Screening films that contain cadmium for a target surface energy

We look among 10 films that contain cadmium for one with a surface energy of 0.30 J/m², within 0.02 J/m². The surface energy is calculated for one candidate at a time, with SevenNet-0+D3(BJ) in SevenNet 0.13.0. Earlier calculations provide the following values of mean nearest-neighbour distance.

\begin{tabular}{lrrr}
\hline
candidate & crystal structure & film & mean nearest-neighbour distance (Å) \\
\hline
CdZnS2(11-20) & P3m1 & 7.9 Å & 2.3522 \\
ZnCdTeSe(11-20) & R3m & 8.8 Å & 2.5265 \\
MgCdS2(11-20) & R3m & 6.1 Å & 2.4215 \\
CdSe(110) & zinc blende & 12.9 Å & 2.6238 \\
Mg2ZnCdS4(11-20) & P3m1 & 10.1 Å & 2.3840 \\
CdTe(10-10) & wurtzite & 12.1 Å & 2.7883 \\
ZnCdTe2(11-20) & P3m1 & 4.4 Å & 2.6427 \\
HgCdSe2(11-20) & P3m1 & 6.6 Å & 2.6202 \\
ZnCdSe2(11-20) & P3m1 & 6.2 Å & 2.4760 \\
AlInCdO4(11-20) & R3m & 5.0 Å & 1.9562 \\
\hline
\end{tabular}

For films that contain cadmium, mean nearest-neighbour distance and surface energy mostly move in opposite directions in earlier results. A larger mean nearest-neighbour distance therefore suggests a lower surface energy. We start with HgCdSe2(11-20). It gives 0.34 J/m². Since the value is too high, we try ZnCdTe2(11-20). Its mean nearest-neighbour distance of 2.6427 Å is larger. The result is 0.30 J/m². This crystal is the one sought, and the search stops.